# Searching among films with (010) faces that contain arsenic for a crystal with a prescribed surface energy

The aim of this numerical experiment is to find, among 12 films with (010) faces that contain arsenic, one whose surface energy is 0.570 J/m² within 0.030 J/m². The surface energy is calculated with PET-OMat-S in UPET, one candidate at a time.

Values of the mean nearest-neighbour distance from earlier calculations are available for all candidates and are listed below.

| candidate | crystal structure | film | mean nearest-neighbour distance (Å) |
|---|---|---|---|
| Ni2AsP(010) | C2/m | 3.5 Å | 2.214 |
| Ga3AlAs4(010) | Cm | 6.1 Å | 2.464 |
| Sr3As4(010) | Fdd2 | 13.3 Å | 2.794 |
| Al4GaAs5(010) | Cm | 6.0 Å | 2.463 |
| GaIn2Sb2As(010) | Imm2 | 6.7 Å | 2.699 |
| Al6SbAs4P(010) | Cm | 6.1 Å | 2.448 |
| Al3SbAs2(010) | Imm2 | 18.6 Å | 2.510 |
| B3SbAs2(010) | Imm2 | 5.2 Å | 2.109 |
| Al2InAs3(010) | Imm2 | 18.7 Å | 2.498 |
| AlGa2AsP2(010) | Imm2 | 7.8 Å | 2.378 |
| Al3Ga3Bi2SbAs3(010) | Cm | 12.8 Å | 2.546 |
| GaNi2As(010) | Pmc2_1 | 5.7 Å | 2.305 |

The choice of candidate follows a trend seen in earlier results for films with (010) faces that contain arsenic: where the mean nearest-neighbour distance is larger, the surface energy is mostly lower.

The calculation for AlGa2AsP2(010), the first candidate, yields 0.719 J/m². Because the last result is too high, we move to Ga3AlAs4(010), whose mean nearest-neighbour distance of 2.464 Å is larger. The calculation yields 0.557 J/m². With this value inside the tolerance, the crystal sought has been found, and the search ends after two runs.